The aim is a density of 4.059 g/cm³ for Si6SnC7 (R3m), within 0.008 g/cm³. The pressure required is searched for with PET-OMat-S in UPET. No settings other than 0, 2, 4 and 8 GPa were considered in the runs.

Starting at 0 GPa, a value of 3.907 g/cm³ is obtained. So far the value is too low. 2 GPa is tried next, since pressure raises the density. It gives 3.948 g/cm³. From the last two runs, a straight line suggests about 7.4 GPa. The closest setting available is 8 GPa, which yields 4.063 g/cm³. The target is thus met within the tolerance after three runs.